# Matching a target effective electron mass within crystals that contain aluminium

Using PBE in VASP 6.6.1, I calculate the effective electron mass of one candidate at a time, looking among 9 crystals that contain aluminium for a value of 0.044 mₑ within 0.010 mₑ.

I start from the band gaps of the candidates, which earlier calculations provide:

| candidate | structure | band gap (eV) |
|---|---|---|
| AlGa2As3 | C222 | 0.65 |
| Sc3AlIn2N6 | P3m1 | 1.52 |
| AlGa3Se6 | Cm | 0.70 |
| LuAl2BiO6 | P4/mmm | 2.79 |
| HfAl2PbO6 | P-3m1 | 1.25 |
| RbAlO2 | Pna2_1 | 3.74 |
| AlAuSe2 | P6_3/mmc | 0.90 |
| Al6InSb7 | R3m | 0.70 |
| AlGa3S6 | Cm | 1.13 |

For crystals that contain aluminium, earlier results show band gap and effective electron mass mostly rising together: a larger band gap usually means a larger effective electron mass. I pick candidates accordingly.

1. The first candidate is AlAuSe2, and its effective electron mass comes out as 0.143 mₑ.
2. The result is above the target. Next is AlGa3Se6, whose band gap is smaller at 0.70 eV. It gives 0.181 mₑ.
3. AlGa3Se6 moved the result further from the target, so the band gap alone is not a reliable guide. Since the result exceeds the target, AlGa2As3 is chosen next for its smaller band gap of 0.65 eV. Its value is 0.044 mₑ.

This is the crystal I was looking for, so the search ends here.